This search goes through 15 crystals of space group I-42m looking for an effective hole mass of 0.17 mₑ (tolerance 0.04 mₑ). Each candidate is calculated on its own, using PBEsol in VASP. Below is the band gap per candidate, as found in earlier calculations.

| candidate | band gap (eV) |
|---|---|
| Cu2HgSiS4 | 0.50 |
| SrCaHf2O6 | 4.19 |
| K2Li2HfTiN4 | 2.06 |
| Na2CdSiS4 | 1.81 |
| GaCd2AgSe4 | 0.32 |
| NaAg2PS4 | 1.52 |
| Ga4AsP3 | 1.29 |
| Al4AsP3 | 1.27 |
| Ga3InN4 | 0.99 |
| Zn4TeSeS2 | 1.24 |
| Ta3NbGa4O16 | 2.09 |
| NaGdTi2O6 | 2.09 |
| ScTi2AgO6 | 1.53 |
| ZnIn2Te4 | 0.61 |
| B4AsP3 | 1.08 |

Earlier work on crystals of space group I-42m suggests a rule of thumb: where the band gap is larger, the effective hole mass is mostly larger too. We follow it here.

We started with NaAg2PS4. Its effective hole mass comes out at 0.68 mₑ.

The last result is above the target, so the search moves to a smaller band gap. ZnIn2Te4, with 0.61 eV, gives 0.16 mₑ.

That settles it: this is the crystal we were looking for.